Density of ZrCu (CsCl type) as a function of share of Zr replaced by Pd

For ZrCu (CsCl type), the share of Zr replaced by Pd is varied until the density reaches 8.79 g/cm³, within 0.10 g/cm³. Each value comes from EAM in LAMMPS. Runs are only possible at the settings 0, 25, 50, 75 and 100 %.

The first run, at 0 %, gives 7.92 g/cm³. Since the first run already sat at the end of the range and fell short of the target, only settings on one side are left. Next is 25 %: 8.42 g/cm³. From a linear estimate the target lies at about 43 %. Running at the nearest setting, 50 %, yields 9.04 g/cm³. Between 25 % and 50 % there is no further setting, and the target 8.79 g/cm³ lies between their results. Neither is within the tolerance. The closest result is 9.04 g/cm³, from 50 %. Interpolating linearly, the target would be met at about 40 %.

The table below lists all runs described above, in the order in which they were made.

```
share replaced (%)  density (g/cm³)
0                              7.92
25                             8.42
50                             9.04
```